Strain along [001] under uniaxial stress as a route to a target volume per atom in Sc3AlN4 (Cmmm)

The strain along [001] under uniaxial stress is varied until the volume per atom of Sc3AlN4 (Cmmm) comes to 10.224 Å³, within 0.009 Å³. The runs use LDA in VASP 6.6.1. Only -1, 0, +1 and +2 % are possible as settings for the runs.

The first run, at 0 %, gives 10.287 Å³.

So far the result is too high. It is known that stretching a crystal usually gives it more volume. This points to -1 % as the next setting, which gives 10.229 Å³.

That meets the target within the tolerance, so the search finishes with two runs.